The task is to find which of 17 crystals of space group I4_1/amd comes to a density of 5.4 g/cm³, allowing 0.2 g/cm³. The candidates are calculated with PBE in VASP 6.6.1, one at a time. For every candidate, the mean atomic mass is already available, as shown below.

| candidate | mean atomic mass (u) |
|---|---|
| BaCu2O2 | 59.3 |
| YInN2 | 57.9 |
| LiMnF4 | 23.0 |
| CuRhO2 | 49.6 |
| YGaN2 | 46.7 |
| YAlN2 | 36.0 |
| ZnCdF4 | 42.3 |
| BiVO4 | 54.0 |
| NaLaO2 | 48.5 |
| CeVO4 | 42.5 |
| NaBiS2 | 74.0 |
| TiAl2 | 33.9 |
| Cu2GeO4 | 37.7 |
| ScAlN2 | 25.0 |
| TbVO4 | 45.6 |
| ZrC2 | 38.4 |
| CoCu | 61.2 |

Previous results for crystals of space group I4_1/amd indicate that the density is mostly higher where the mean atomic mass is higher. This relation guided the search.

YInN2 is calculated first, with a result of 6.9 g/cm³. This is too high, so the next candidate has a lower mean atomic mass: TbVO4, with 45.6 u. It gives 5.5 g/cm³. Since this lies within the tolerance, this crystal is the one being searched for.